Our goal is a Young's modulus of 169.52 GPa, within 6.00 GPa, among 12 crystals that contain cobalt. We compute the Young's modulus of one candidate after another with SevenNet-l3i5 in SevenNet.

Previous calculations supply the volume per atom for all candidates, which the table shows.

| candidate | volume per atom (Å³) |
|---|---|
| MnFe3CoNi3 (P-4m2) | 11.0 |
| CoNi2Sn2S2 (C2/m) | 16.4 |
| CoPtSi (half-Heusler) | 14.0 |
| Co4SiGe3 (R3) | 12.1 |
| MnCoNi2 (P2/m) | 11.1 |
| CoIrRu2 (I4/mmm) | 13.4 |
| NbMnGaCo (F-43m) | 13.4 |
| MnCoBi2Sb2 (Pm) | 23.3 |
| Al3CoNiRu (P-3m1) | 12.4 |
| InCoO3 (cubic perovskite) | 10.2 |
| CoNi2PtSi4 (Pm) | 12.8 |
| MnAl5Co2NiPt (Pm) | 12.6 |

Among crystals that contain cobalt, a larger volume per atom mostly goes with a lower Young's modulus, according to earlier results. This guides our next pick.

First we calculate CoPtSi, which gives a Young's modulus of 103.32 GPa.

That is too low, so we turn to a crystal with a smaller volume per atom: InCoO3, with 10.2 Å³. It gives 164.53 GPa.

That value matches the target, 169.52 GPa, and the search ends after two runs.